Search among crystals that contain cadmium for a target band gap

Objective: a band gap of 2.884 eV ± 0.100 eV among 14 crystals that contain cadmium. Method: rVV10 in Quantum ESPRESSO 7.5, one candidate per run. Prior to these calculations, all structures had been relaxed with PBEsol.

For guidance, the mean atomic mass of each candidate is known and tabulated here.

| candidate | mean atomic mass (u) |
|---|---|
| CdHg4Te5 (R3m) | 155 |
| HgCdTe2 (R3m) | 142 |
| CdCN2 (R-3m) | 38 |
| MgCd2C3N6 (C2/m) | 31 |
| Mg2CdC3N6 (C2/m) | 23 |
| LiCdPS4 (I-4) | 40 |
| Cd4SnTeS4 (R3m) | 82 |
| ZnCdTe2 (R3m) | 108 |
| GaCd2AgTe4 (I-42m) | 114 |
| Cd3Sb2 (Pn-3m) | 116 |
| Cd3HgTe3S (P3m1) | 119 |
| Cd2SeS (P3m1) | 84 |
| Cd2As2O7 (C2/m) | 44 |
| CdHg4S5 (R3m) | 108 |

Among crystals that contain cadmium, a higher mean atomic mass has mostly gone with a smaller band gap in earlier results, and the search uses this to choose the next candidate.

First candidate: CdHg4S5. Calculated band gap: 0.000 eV. The result is too low. Mg2CdC3N6, with a lower mean atomic mass (23 u), follows and gives 2.849 eV. That matches the target of 2.884 eV, so this crystal is the one sought. The search is complete after two runs.